# Search among crystals of three elements for a given mean nearest-neighbour distance

This entry records a search among 8 crystals of three elements for one with a mean nearest-neighbour distance of 3.242 Å, to within 0.020 Å. Candidates are calculated one after another using PBEsol in Quantum ESPRESSO 7.5.

For all candidates, the mean atomic mass is available in advance. The values are as follows.

```
candidate,structure,mean atomic mass (u)
Cd4Se3S,P-4m2,90
TaGaPt2,Heusler,160
TiWSi4,Cmme,57
TiTaC2,P2/m,63
Na3AsS3,R3c,34
Hf3TiO8,I-42m,59
AlRu2Si,P4/mmm,64
SrCaBi,I4/mmm,112
```

Among crystals of three elements, a higher mean atomic mass has in earlier results mostly gone with a larger mean nearest-neighbour distance, and the selection is made accordingly.

First, TiWSi4 was calculated, giving 2.614 Å. As the value is too low, the search moved to a higher mean atomic mass, choosing SrCaBi (112 u). The calculation gave 3.252 Å. The result matches the target of 3.242 Å, so this is the crystal that was looked for. The search took two runs.